This section determines the biaxial strain in the (001) plane at which the density of KIn2SbC (P4mm) reaches 4.52 g/cm³, within 0.01 g/cm³. The question is answered by calculations with MACE-MPA-0 in MACE. Calculations can be performed only at the following settings: -1.5, 0, +1.5 and +3 %.

An initial calculation at +3 % yields 4.46 g/cm³. The result so far is too low. The relation that stretching a crystal usually lowers its density determines the side on which the search continues, and the calculation at 0 % yields 4.56 g/cm³.

A linear estimate based on the last two results places the target near +1.2 %. The run is therefore made at +1.5 %, the closest available setting, and yields 4.52 g/cm³. This agrees with the target within the tolerance, so no further calculation is required.